**Screening films that contain mercury for a target surface energy**

The question here is which of 10 films that contain mercury has a surface energy of 0.30 J/m², to within 0.01 J/m². I calculated the surface energy of the candidates one after another with MACE-MPA-0+D3(BJ), using MACE. The following table gives the previously calculated mean nearest-neighbour distance for each candidate.

\begin{tabular}{lrrr}
\hline
candidate & crystal structure & film & mean nearest-neighbour distance (Å) \\
\hline
K2HgO2(100) & I4/mmm & 5.8 Å & 2.20 \\
HgS(110) & zinc blende & 10.4 Å & 2.53 \\
CdHgSeS(11-20) & P3m1 & 6.5 Å & 2.56 \\
HgTe(100) & zinc blende & 11.5 Å & 2.80 \\
MgHgO2(11-20) & P3m1 & 10.1 Å & 2.01 \\
ZnHgS2(11-20) & R3m & 7.9 Å & 2.36 \\
ZnHg4Te5(100) & I-4m2 & 4.6 Å & 2.73 \\
Cd3Hg2SeS4(11-20) & R3m & 8.5 Å & 2.52 \\
Hg5SeS4(100) & I-4m2 & 8.4 Å & 2.53 \\
Cd4HgTe5(100) & Imm2 & 4.7 Å & 2.78 \\
\hline
\end{tabular}

I chose candidates using a trend seen in earlier results for films that contain mercury: those with a larger mean nearest-neighbour distance mostly have a lower surface energy.

1. The first candidate was CdHgSeS(11-20), for which I obtained a surface energy of 0.38 J/m².
2. The result lies above the target, which calls for a larger mean nearest-neighbour distance. I took Cd4HgTe5(100), at 2.78 Å, and its calculation gave 0.29 J/m².

I find that Cd4HgTe5(100) satisfies the target with 0.29 J/m², reached after two runs in total.